Question: which of 14 crystals of two elements has a mean nearest-neighbour distance of 2.5732 Å, within 0.0300 Å? The mean nearest-neighbour distance is calculated with r2SCAN in the unnamed code, one candidate at a time.

Known mean atomic mass of the candidates:

```
candidate    structure  mean atomic mass (u)
MoAs         NiAs type                  85.4
Ta5Nb             P2/m                 166.3
LiPt2      cubic Laves                 132.4
W5Mo4            P-3m1                 144.8
Lu2O3            P-3m1                  79.6
InNi            P6/mmm                  86.8
Li3Sb           I4/mmm                  35.6
InPt3       Cu3Au type                 175.0
SiC          rock salt                  20.0
Zr2Ir           I4/mcm                 124.9
La3Au4             R-3                 172.1
Sc2Se3            C2/m                  65.4
AlAu2           I4/mmm                 140.3
MgZn7            P-6m2                  60.2
```

Among crystals of two elements, those whose mean atomic mass is higher have mostly shown a larger mean nearest-neighbour distance in earlier results. The search uses this as a guide. Starting with SiC, the calculated mean nearest-neighbour distance is 2.0143 Å. To go up, the next choice is Zr2Ir, whose mean atomic mass of 124.9 u is higher. It gives 2.8046 Å. Linear estimate: a mean atomic mass of about 94.2 u. Nearest remaining candidate InNi (86.8 u), result 2.6189 Å. A straight line through the last two results puts the target at a mean atomic mass of about 77.4 u. Of those left, Lu2O3 comes nearest (79.6 u) and gives 2.2178 Å. The result is too low. Next comes MoAs, whose mean atomic mass is higher (85.4 u). It gives 2.5529 Å. The result meets the target of 2.5732 Å, which ends the search with this crystal.